## Tuning the uniaxial stress of Ti2Si3C5 (P3m1) through the strain along [0001] under uniaxial stress

To find the strain along [0001] under uniaxial stress at which Ti2Si3C5 (P3m1) attains a uniaxial stress of -1.70 GPa, within 0.30 GPa, we performed a series of PET-OMat-S calculations with UPET. Since runs are possible only at -1, -0.5, +0.5 and +1 %, the answer is restricted to these values.

The search started from +0.5 %, which gives a value of 1.38 GPa. It is known that more stretching needs more tensile stress. As the current result was too high, this pointed to -1 % as the next setting, and the run there gave -2.97 GPa.

Drawing a straight line through the last two points suggests that the target is reached at roughly -0.56 %. At the nearest available setting, -0.5 %, the calculation yields -1.55 GPa. This is close enough to the target of -1.70 GPa to fall within the tolerance, which ended the search.